This search covers 11 crystals of space group Cm. The target is an effective hole mass of 1.54 mₑ, within 0.08 mₑ, calculated with PBEsol in CP2K for one candidate at a time.

The table below lists the band gap for each candidate, taken from earlier calculations.

| candidate | band gap (eV) |
|---|---|
| Ta2O5 | 3.17 |
| Pt2Sn2SeS7 | 0.66 |
| Al2Ga2InAs5 | 0.53 |
| ScAl2GaN4 | 2.90 |
| Al3Ga2InSb6 | 0.41 |
| LiCrSeS | 0.71 |
| Y2SiGeO7 | 4.31 |
| NaLaZrHfO6 | 3.86 |
| Cd2PbTe2Se | 0.70 |
| Ta3SbN4O4 | 2.03 |
| ZnCd3TeSe2S | 0.44 |

For crystals of space group Cm, previous results indicate that the effective hole mass is mostly larger where the band gap is larger. Candidates are chosen accordingly. The first candidate is Cd2PbTe2Se, whose effective hole mass comes out as 0.56 mₑ. Since the result is too low, Ta3SbN4O4 is chosen next for its larger band gap of 2.03 eV. The result is 1.20 mₑ. A linear estimate places the target at a band gap of about 2.74 eV. Among the remaining candidates, ScAl2GaN4 is nearest with 2.90 eV, and its result is 1.63 mₑ. The search ends here without a match. On the results so far and the rule guiding the search, the sought crystal should have a band gap between 2.03 eV and 2.90 eV, but none of the untried candidates falls in that range. The nearest result was that of ScAl2GaN4, at 1.63 mₑ.